This page records a search for the share of S replaced by Te that brings the lattice parameter a of CdS (zinc blende) to 5.836 Å (tolerance 0.030 Å), using Stillinger-Weber as implemented in LAMMPS. Only the following settings can be computed: 0, 25, 50, 75 and 100 %.

The first run, at 25 %, gives 5.997 Å. The result lies too high, and one run alone does not indicate the direction of change. A second calculation at 50 % yields 6.154 Å. Reversing direction to 0 % gives 5.835 Å, as the previous step had led away from the target. The result is within the tolerance, so no further runs are needed. The search required three runs in total. If the results are interpolated, the exact value of 5.836 Å is expected at about 0.2 %.